### Locating the biaxial strain in the (001) plane at which NbCoCu (Imma) attains a given maximum atomic spin moment

Using the unnamed code with PBEsol, we determine the biaxial strain in the (001) plane at which the maximum atomic spin moment of NbCoCu (Imma) comes to 0.01 μB, allowing a tolerance of 0.01 μB. Runs are limited to -1.6, -0.8, 0, +0.8 and +1.6 %, and no intermediate settings are available.

A first calculation is made at 0 % and gives 0.23 μB. This is too high, and a single run does not show which way to go, so a second run is made at −0.8 %. It gives 0.16 μB. A straight line through the last two runs reaches the target at about −2.51 %. The nearest available setting is −1.6 %, which gives 0.01 μB. This agrees with the target of 0.01 μB within the tolerance, and the search ends after three runs.